Among 14 crystals of space group P3m1 that contain phosphorus, we look for one with an estimated Vickers hardness of 5.75 GPa, within 0.20 GPa. The estimated Vickers hardness is calculated for one candidate at a time with PBEsol in the unnamed code. Earlier calculations already provide the bulk modulus of each candidate, as listed below.

| candidate | bulk modulus (GPa) |
|---|---|
| Al3Ga2InP6 | 81.9 |
| Al3As2P | 76.8 |
| Al3SbAsP | 67.8 |
| Ga3AsPN | 90.7 |
| Al6Sb2AsP3 | 70.0 |
| Al5InP6 | 82.9 |
| AlGaSbP | 66.2 |
| Al2GaB3P6 | 110.0 |
| Al2Ga4Sb3P3 | 62.8 |
| In6As5P | 57.3 |
| AlGa5As5P | 72.0 |
| Al2PN | 116.8 |
| GaAlP2 | 85.8 |
| Ga6AsPN4 | 124.1 |

Earlier results for crystals of space group P3m1 that contain phosphorus show that those with a higher bulk modulus mostly have a higher estimated Vickers hardness as well. This trend guides the choice among the candidates.

For Al5InP6, tried first, the estimated Vickers hardness is 6.25 GPa. This is too high, so the next candidate should have a lower bulk modulus: Al3Ga2InP6, with 81.9 GPa. It gives 6.55 GPa. The result for Al3Ga2InP6 moved away from the target, against the rule of thumb, so the bulk modulus is not all that counts. The search goes on. To bring the value down toward the target, we take AlGa5As5P, with a lower bulk modulus of 72.0 GPa. Its result is 6.54 GPa. The last result lies above the target, which calls for a lower bulk modulus. The candidate Al2Ga4Sb3P3, at 62.8 GPa, yields 5.41 GPa. A linear estimate from the two latest results suggests a bulk modulus of roughly 65.6 GPa. Among those not yet tried, AlGaSbP is nearest, with 66.2 GPa. Its result is 5.55 GPa. This result is within the tolerance, and so this crystal is the answer to the search.